Among 9 crystals of space group C2/m, a crystal with a Fermi velocity of 1.34 ×10⁵ m/s (tolerance 0.30 ×10⁵ m/s) is sought. Candidates are calculated one after the other with LDA using CP2K.

Values of the volume per atom are available for all candidates from earlier calculations. They are set out in the following table.

```
candidate	volume per atom (Å³)
GaInSbP	21.017
NaNiO2	9.279
InSb	26.004
Al3Ni	13.299
InAs	21.416
GaInSbAs	22.051
MnFe3	9.762
Al3Cu	14.250
Se	21.478
```

Among crystals of space group C2/m, those with a larger volume per atom have mostly been found to have a higher Fermi velocity as well. The choice is guided accordingly.

A first calculation is made for Al3Cu, giving 11.28 ×10⁵ m/s. As the value lies above the target, NaNiO2 is selected, having a smaller volume per atom of 9.279 Å³. It gives 1.45 ×10⁵ m/s. This is the crystal that was sought, and the search ends after two runs.